Which of 10 crystals that contain selenium has an effective hole mass of 0.806 mₑ, to within 0.020 mₑ? Calculations with LDA in GPAW 26.7.0, one candidate at a time, answer this. Before these calculations, all structures had been relaxed using rev-vdW-DF2.

Earlier calculations provide the minimum direct gap for every candidate, shown here.

| candidate | structure | minimum direct gap (eV) |
|---|---|---|
| MoSe2 | P6_3/mmc | 1.4 |
| ZrPtSe2S2 | Pm | 0.5 |
| HgPbSe2 | P3m1 | 0.5 |
| Mo2Te3Se | P-6m2 | 0.6 |
| ZnPbSe2 | P3m1 | 0.7 |
| CdPbSe2 | P3m1 | 0.9 |
| WSe2 | P6_3/mmc | 1.5 |
| Ge3PbSe2S2 | Imm2 | 0.3 |
| MgPbSe2 | P3m1 | 1.2 |
| ZnGeSeS | P-6m2 | 0.4 |

The choice is guided by earlier results for crystals that contain selenium, in which candidates with a larger minimum direct gap mostly have a larger effective hole mass.

The first candidate is MoSe2, and its effective hole mass comes out as 0.988 mₑ.

Since the value is too high, a crystal with a smaller minimum direct gap comes next. That is MgPbSe2, at 1.2 eV, and it yields 0.806 mₑ.

That makes this the crystal we were after, and the search is complete.